A sequence of runs with EAM in LAMMPS 22 Jul 2025 is carried out to identify the pressure at which the volume per atom of AgW3 (Cmmm) equals 16.319 Å³ within 0.020 Å³. The settings considered here are restricted to 0, 1.5, 3 and 4.5 GPa.

An initial run is made at 4.5 GPa and results in 16.253 Å³. It is known that pressure lowers the volume per atom. With the current value too low, the calculation was therefore repeated at 3 GPa, which yielded 16.358 Å³. No setting was found that meets the target. The results for 3 GPa and 4.5 GPa, which are adjacent, enclose 16.319 Å³, yet both lie outside the tolerance. The nearest value, 16.358 Å³, is obtained with 3 GPa, and a straight line between the two results reaches the target at roughly 3.6 GPa.